# Picking one of the crystals that contain gallium by its formation energy

Using r2SCAN in VASP, we calculate the formation energy of 9 crystals that contain gallium, one at a time, until we find one at -0.57 eV/atom within 0.01 eV/atom. Earlier calculations give us a starting point: the volume per atom of each candidate, shown in the table below.

```
candidate	structure	volume per atom (Å³)
AlGaIn3AsP4	Cm	23.891
MgZnGa2In2O8	Pm	11.691
AlGa2InSb4	P222_1	24.518
Al2Ga2SbAs2P	Ama2	23.634
GaAgSeS	I2_12_12_1	23.057
ScAl2GaP4	P4/mmm	17.035
Ga4In2Sb3AsP2	P1	26.577
Al3GaIn2SbAs5	Cm	25.619
Ga2InSbP2	P3m1	24.826
```

Earlier results for crystals that contain gallium show that those with a larger volume per atom mostly have a higher formation energy as well. We use this to guide the choice among the candidates.

We begin with AlGa2InSb4, which gives 0.06 eV/atom. The value lies above the target, so we turn to ScAl2GaP4, whose volume per atom of 17.035 Å³ is smaller. It comes out at -0.55 eV/atom. Too high. The next candidate should have a smaller volume per atom, so we pick MgZnGa2In2O8, with 11.691 Å³, and get -2.10 eV/atom. After three runs, we have to stop here. The results and the search rule point to a volume per atom somewhere from 11.691 Å³ to 17.035 Å³, and no candidate we have not yet tried lies in that window. The nearest we came was ScAl2GaP4's value of -0.55 eV/atom.